## Finding the strain along [110] under uniaxial stress that gives ZrO2 (P4_2/nmc) a target density

We search for the strain along [110] under uniaxial stress that brings the density of ZrO2 (P4_2/nmc) to 6.07 g/cm³ ± 0.01 g/cm³. All runs use PBEsol in Quantum ESPRESSO 7.5. Runs are possible only at 0, +1, +2 and +3 %.

The first run, at 0 %, gives 6.15 g/cm³. So far the value is too high. We know that stretching a crystal usually lowers its density. The search therefore moves to +1 % and obtains 6.11 g/cm³.

A straight line through the last two runs reaches the target at about +2.0 %. The nearest available setting is +2 %. It gives 6.07 g/cm³. The result meets the target of 6.07 g/cm³ within the tolerance. The search ends after three runs.